# Matching a wanted effective hole mass with one of the crystals that contain indium

The task: among 13 crystals that contain indium, find one with an effective hole mass of 0.45 mₑ, within 0.04 mₑ. Each candidate takes a PBEsol calculation in FLEUR MaX-R8.1, run one after another. The crystal structures were relaxed beforehand with another method, r2SCAN.

The table below lists the minimum direct gap of every candidate, taken from earlier calculations.

```
candidate	minimum direct gap (eV)
ScInN2 (I4_1/amd)	1.660
Zn2AlInO5 (P6_3/mmc)	1.600
YInCd2O5 (P6_3/mmc)	0.974
InAlSb2 (R3m)	0.310
LiInO2 (I4_1/amd)	2.524
YSc2InN4 (Pmm2)	0.683
ScIn2N3 (Immm)	1.226
AlInAsP (P3m1)	0.748
Lu2ScInN4 (I-4m2)	0.592
Ga3In2P5 (R3m)	0.742
Y3Sc2InN6 (P-3m1)	1.025
Y2ScInN4 (I-4m2)	0.759
ScInN2 (R-3m)	2.427
```

For crystals that contain indium, earlier results suggest that the effective hole mass is mostly larger when the minimum direct gap is larger. We let this guide the search.

We start with InAlSb2. Its effective hole mass comes out as 0.06 mₑ. The result is below the target, so we move to a larger minimum direct gap. The crystal Y2ScInN4, at 0.759 eV, gives 0.42 mₑ. So this is the crystal we wanted, found after two runs.